The question is at which biaxial strain in the (001) plane the density of HfTiSi2 (Pmn2_1) reaches 7.36 g/cm³, to within 0.02 g/cm³. Calculations with VASP at the PBE level are used to answer it. Calculations are, however, available only at -2.25, -1.5, -0.75 and 0 %, so the answer must be drawn from these settings alone.

Starting at -1.5 %, one obtains 7.47 g/cm³.

Because stretching a crystal usually lowers its density, a value that is too high indicates which side of the range to explore. The next run, at -0.75 %, yields 7.39 g/cm³.

The direction was correct and the distance insufficient. A run at 0 %, further along, gives 7.31 g/cm³.

The available settings do not permit the target to be met. The results for -0.75 % and 0 %, which are neighbours, lie on either side of 7.36 g/cm³, yet each misses it by more than the tolerance. -0.75 % gives the closest value, 7.39 g/cm³. A straight line between the two results crosses the target at around -0.47 %.